The target is an ionisation energy of 7.99 eV, with a tolerance of 0.20 eV, among 15 films that contain fluorine. Each candidate is calculated in turn with LDA in VASP. Before these calculations, the crystal structures had been relaxed with PBEsol. The table below lists the band gap of each candidate, taken from earlier calculations.

| candidate | crystal structure | film | band gap (eV) |
|---|---|---|---|
| BaCdAsF(100) | P4/nmm | 10.9 Å | 0.79 |
| CaF2(001) | Pnma | 10.4 Å | 6.65 |
| BaIF(100) | P4/nmm | 13.8 Å | 3.67 |
| CdPbF4(001) | – | 8 Å, Cd at the surface | 3.53 |
| SrPbF4(001) | – | 8 Å, Sr at the surface | 4.38 |
| PbF2(010) | Pnma | 7.7 Å | 4.26 |
| SnPbF4(001) | – | 8 Å, Sn at the surface | 3.71 |
| SnF2(001) | P4_12_12 | 10.2 Å | 2.81 |
| SrCdF4(11-20) | R-3m | 7.9 Å | 3.92 |
| CsF(110) | rock salt | 12.6 Å | 4.52 |
| LaTeF(100) | P4/nmm | 10.6 Å | 1.15 |
| SrCa2F6(100) | I4/mmm | 7.8 Å | 5.77 |
| NaAsF6(001) | Fm-3m | 8.1 Å | 5.12 |
| PbClF(100) | P4/nmm | 8.1 Å | 3.69 |
| Sr2Ca2H7F(010) | – | 14 Å, F at the surface | 2.69 |

Guided by earlier results for films that contain fluorine, the search assumes that a larger band gap mostly means a higher ionisation energy.

1. The first candidate is BaIF(100), and its ionisation energy comes out as 5.38 eV.
2. That is too low, so a crystal with a larger band gap comes next: CaF2(001), with 6.65 eV. It gives 8.09 eV.

The search ends here, since this crystal meets the target of 7.99 eV.